For 12 crystals that contain gallium, the effective hole mass is calculated successively with PBEsol in SIESTA until one is found with a value of 0.418 mₑ, within 0.010 mₑ. The band gaps of the candidates are known from previous calculations and are given below.

| candidate | band gap (eV) |
|---|---|
| Ga5InAs5P (P1) | 0.3 |
| GaB2P3 (I-4m2) | 0.4 |
| AlGa2As2P (I-4m2) | 1.4 |
| Sc5GaN6 (P-6m2) | 0.9 |
| Li4Al2Ga2Te5Se3 (P1) | 2.0 |
| MgGaInSnN4 (Pm) | 0.5 |
| AlGaSbP (R3m) | 0.4 |
| Al2GaN3 (Cm) | 3.3 |
| AlGaIn4P6 (Cm) | 1.0 |
| Ga4InN5 (R3m) | 0.6 |
| Ga2BAs2P (Imm2) | 0.3 |
| AlGaInP3 (Pmm2) | 1.2 |

The choice of candidates rests on earlier findings for crystals that contain gallium, according to which their band gaps and effective hole masses mostly increase together.

Starting with Sc5GaN6, the calculated effective hole mass amounts to 0.303 mₑ. As the result is too low, Li4Al2Ga2Te5Se3 is chosen next, its band gap of 2.0 eV being larger. It produces 0.421 mₑ. With 0.421 mₑ, Li4Al2Ga2Te5Se3 satisfies the target of 0.418 mₑ, after two runs.